For Al2SbAs (R3m), the biaxial strain in the (11-20) plane is sought at which the mean nearest-neighbour distance equals 2.52 Å to within 0.01 Å. Each run uses PBE in VASP 6.6.1. The available settings are limited to -1, 0, +1 and +2 %.

The first run, at 0 %, gives 2.54 Å. It is known that stretching a crystal usually moves its atoms apart. With the value so far too high, the search moves to -1 %, which yields 2.52 Å. With this result inside the tolerance, the search is complete after two runs.